Among 10 crystals of space group P-6m2, a crystal with a bulk modulus of 125.4 GPa, within 6.0 GPa, is sought. Candidates are calculated one after the other with PET-OMat-S in UPET 0.3.1. The mean nearest-neighbour distance of each candidate, as known from earlier calculations, is listed in the following table.

```
candidate,mean nearest-neighbour distance (Å)
WN2,1.65
NbW2C3,2.11
V3Mn3Sn2,2.53
Co6NiPt,2.48
NiCu6Pt,2.56
MgHfCu2O4,2.06
Al6NiRu,2.49
TiNi6Si3Ge3,2.42
LiMg2,3.07
Al3Rh,2.61
```

The selection is guided by a trend seen in earlier results for crystals of space group P-6m2: where the mean nearest-neighbour distance is larger, the bulk modulus is mostly lower.

1. A first calculation was made for NbW2C3, giving 257.2 GPa.
2. That is too high, so the next candidate should have a larger mean nearest-neighbour distance: Al3Rh, with a mean nearest-neighbour distance of 2.61 Å. It gives 103.1 GPa.
3. The linear estimate based on the last two results is a mean nearest-neighbour distance of about 2.54 Å. Since V3Mn3Sn2, with 2.53 Å, comes nearest among the remaining candidates, it was chosen, and 105.5 GPa was found.
4. The value is too low. The search moves to a smaller mean nearest-neighbour distance. For Co6NiPt, with 2.48 Å, the result is 154.2 GPa.
5. The last result lies above the target, which points to a crystal with a larger mean nearest-neighbour distance. Al6NiRu, at 2.49 Å, produces 125.0 GPa.

The result matches the target, 125.4 GPa, and this crystal is accepted. The search is completed after five runs.